Matching a target band gap within a set of crystals of space group P2_1/m

We have 10 crystals of space group P2_1/m and want the one with a band gap of 0.933 eV, allowing 0.080 eV. The band gap is calculated with r2SCAN in VASP 6.6.1 for one candidate at a time. All calculations start from structures relaxed beforehand with r2SCAN+D3(BJ). We already know the mean atomic mass of all candidates. They are listed below.

| candidate | mean atomic mass (u) |
|---|---|
| Mo2SeS3 | 61.18 |
| Mo2TeSe2S | 84.92 |
| SnSeS | 76.58 |
| PtSeS | 102.04 |
| Mo2Te3Se | 108.95 |
| MgSnO2 | 43.75 |
| Re2Te3Se | 139.03 |
| W2Te3Se | 138.24 |
| Ti2Te3Se | 92.92 |
| SnH9C3I | 20.77 |

Earlier results tell us something useful here: among crystals of space group P2_1/m, the band gap is mostly smaller when the mean atomic mass is higher. The choice of candidates follows this trend.

The first candidate is Mo2Te3Se, and its band gap comes out as 0.000 eV. Too low. Next is Mo2TeSe2S, whose mean atomic mass is lower, at 84.92 u. Its result is 0.949 eV. The result is within the tolerance, and this crystal is the one the search was after.